Calculations with SevenNet-l3i5 in SevenNet serve to find the strain along [11-20] under uniaxial stress that brings the uniaxial stress of Mg3Zn2CdO6 (P3m1) to 0.53 GPa, to within 0.10 GPa. Calculations are available only at -1, -0.5, +0.5 and +1 %, so the answer must be chosen from these settings.

At -0.5 %, the starting point, the result is -0.53 GPa. It is known that more stretching needs more tensile stress. The present value is too low, so the search moves to +1 % and obtains 1.00 GPa. A linear estimate from the last two results puts the target at about +0.54 %, so the run is made at +0.5 %, the closest setting available, and gives 0.50 GPa. At +0.5 %, the result of 0.50 GPa is close enough to 0.53 GPa. In total the search took three runs.

The following table summarizes every run in the sequence in which it was carried out.

| strain (%) | uniaxial stress (GPa) |
|---|---|
| -0.5 | -0.53 |
| 1 | 1.00 |
| 0.5 | 0.50 |